Goal: find the pressure that gives NaCl (rock salt) a lattice parameter a of 5.437 Å, to within 0.020 Å. Each run is an AM05 calculation in ABINIT. The search is limited to 0, 2, 4, 6 and 8 GPa. Runs at other settings are not possible.

First run: 0 GPa, giving 5.691 Å. So far the result is too high. We know that pressure usually shortens the lattice parameters. This points to 4 GPa, which gives 5.447 Å. The value is close enough. The search ends after two runs.